At which strain along [010] under uniaxial stress does the uniaxial stress of HfTi3O8 (Cmmm) reach 2.7 GPa, within 0.6 GPa? I answer this question with PBEsol calculations in GPAW. The settings at which I am able to carry out runs are -1.5, -0.75, +0.75 and +1.5 %.

I begin at -0.75 %, which gives -3.3 GPa. My result is too low at this point. Since more stretching needs more tensile stress, the next setting should be +1.5 %. It gives 5.9 GPa. A straight line through the last two runs reaches the target at about +0.72 %. The nearest setting available is +0.75 %, which gives 3.0 GPa. This is within the tolerance, so the search ends here.